### Picking one of the films with (110) faces that contain tin by its work function

We search 13 films with (110) faces that contain tin for a work function of 4.586 eV, allowing a deviation of 0.030 eV. The calculations, one candidate at a time, use PBEsol in VASP. For every candidate the mean nearest-neighbour distance is known from earlier calculations, and the table below summarises these values.

```
candidate         crystal structure                     film  mean nearest-neighbour distance (Å)
Ni4Au2SnSb(110)                   –   9 Å, Sb at the surface                                2.579
TiCo2Sn(110)                Heusler                    4.2 Å                                2.343
Ni2AuSn(110)                Heusler                    8.6 Å                                2.592
LiMgSn(110)            half-Heusler                   11.2 Å                                2.799
LiAg2Sn(110)                Heusler                    4.6 Å                                2.771
CoAg2Sn(110)                  F-43m                    6.7 Å                                2.687
InAu3Pd2Sn6(110)                  –   7 Å, Pd at the surface                                2.820
ZnSnSb2(110)                  I-42d                    6.7 Å                                2.674
SnSe(110)                 rock salt                   18.9 Å                                2.865
ZnCo2Sn(110)                 P4/mmm                    4.3 Å                                2.486
AgAu2Sn3(110)                     –  15 Å, Ag at the surface                                2.937
AuSn4(110)                     Ccce                    8.6 Å                                2.785
Mg2Sn(110)             antifluorite                   11.9 Å                                2.887
```

For films with (110) faces that contain tin, earlier results suggest that a larger mean nearest-neighbour distance mostly goes with a smaller work function. This trend helps us decide which candidate to try next.

The first candidate is InAu3Pd2Sn6(110), and the calculation gives 4.393 eV. The result lies below the target. Following the rule of thumb, we pick a crystal whose mean nearest-neighbour distance is smaller, namely CoAg2Sn(110) (2.687 Å), and obtain 4.572 eV. With this result the search is over, because this crystal is the one being sought.